# Matching a target ionisation energy among films that contain selenium

This search uses PBEsol+D3(BJ) in GPAW 26.7.0 to calculate the ionisation energy of 13 films that contain selenium, one at a time, until one comes to 5.741 eV within 0.040 eV. Before these calculations, the crystal structures were relaxed with r2SCAN.

The table below shows each candidate's band gap, as found in earlier calculations.

| candidate | crystal structure | film | band gap (eV) |
|---|---|---|---|
| ZnHgTeSe(11-20) | P3m1 | 12.9 Å | 0.69 |
| Cd3Te2Se(010) | Imm2 | 6.7 Å | 1.53 |
| MgBeSe2(11-20) | P3m1 | 11.6 Å | 2.85 |
| ZnBeCdSe3(11-20) | P3m1 | 7.9 Å | 1.92 |
| Zn2TeSe(11-20) | P3m1 | 8.4 Å | 1.90 |
| Ag4TeSe(010) | Pc | 8.7 Å | 0.57 |
| ZnCdSeS(010) | Pmc2_1 | 21.1 Å | 1.16 |
| Zn3SeS2(11-20) | P3m1 | 5.8 Å | 2.25 |
| LiInSe2(010) | Pna2_1 | 8.4 Å | 1.89 |
| Ga2SeS(100) | Pmn2_1 | 9.3 Å | 1.10 |
| Cd2TeSe(100) | P4/nmm | 8.3 Å | 0.91 |
| MgZnSe2(10-10) | R-3m | 5.5 Å | 1.01 |
| CdSe(11-20) | wurtzite | 4.3 Å | 2.34 |

Among films that contain selenium, a larger band gap has mostly gone with a higher ionisation energy in earlier results. That is used here to pick candidates.

First up is Zn2TeSe(11-20), which gives 5.553 eV. Below target. Next is CdSe(11-20), chosen for its larger band gap (2.34 eV), and it gives 5.926 eV. A linear estimate from the last two results points to a band gap of about 2.12 eV. The closest remaining candidate is Zn3SeS2(11-20) (2.25 eV), which gives 5.909 eV. That is too high, so a crystal with a smaller band gap is next: ZnBeCdSe3(11-20), whose band gap is 1.92 eV. It gives 5.814 eV. The search ends without a match. Based on the results so far and the rule guiding the search, the wanted crystal should have a band gap between 1.90 eV and 1.92 eV, but none of the untried candidates falls in that range. The closest result was ZnBeCdSe3(11-20)'s, at 5.814 eV. This took four runs in total.